Problem: find the pressure for which the volume per atom of NaAuBr2 (R-3m) equals 25.7 Å³ within a tolerance of 0.1 Å³. Calculations use PET-OMat-S in UPET 0.3.1. Consider only 0, 0.5, 1 and 2 GPa, since runs at any other setting are not possible here.

The first run, at 0 GPa, gives 26.2 Å³.

The current result is too high. It is known that pressure lowers the volume per atom. The search therefore moves to 1 GPa, which gives 25.3 Å³.

A straight line through the last two runs reaches the target at about 0.56 GPa. The nearest available setting is 0.5 GPa, which gives 25.7 Å³.

The tolerance is satisfied, and the search is complete.